## How the share of Ca replaced by Ag controls the density of Ca (fcc)

For Ca (fcc), where does the density hit 9.8 g/cm³, to within 0.4 g/cm³, as we vary the share of Ca replaced by Ag? We find out with PBE in VASP 6.6.1. Keep in mind, though, that runs are possible at 0, 25, 50, 75 and 100 % and nowhere in between.

We start at 50 %, which gives 4.8 g/cm³.

We're too low, and we need a second point to see the trend, so we run at 75 %. The result is 7.1 g/cm³.

The last step helped but fell short, so the next run is at 100 %, further along. It gives 10.0 g/cm³.

So we have hit the target of 9.8 g/cm³ within the tolerance, and it took three runs in total.